Using GPAW 26.7.0 with PBE, we search for the pressure that brings the mean nearest-neighbour distance of GeTe (R3m) to 2.841 Å within 0.001 Å. The accessible settings are restricted to 0, 1, 2 and 4 GPa.

The run at 0 GPa returns 2.847 Å. With the value too high, the next step follows from physics: pressure usually brings the atoms closer together. Hence 2 GPa, giving 2.835 Å. From a straight line through the last two points, the target lies near 1.0 GPa. The run at 1 GPa, closest to it, yields 2.841 Å. With this result within tolerance, the search for 2.841 Å ends.

The table below lists every run in chronological order.

| pressure (GPa) | mean nearest-neighbour distance (Å) |
|---|---|
| 0 | 2.847 |
| 2 | 2.835 |
| 1 | 2.841 |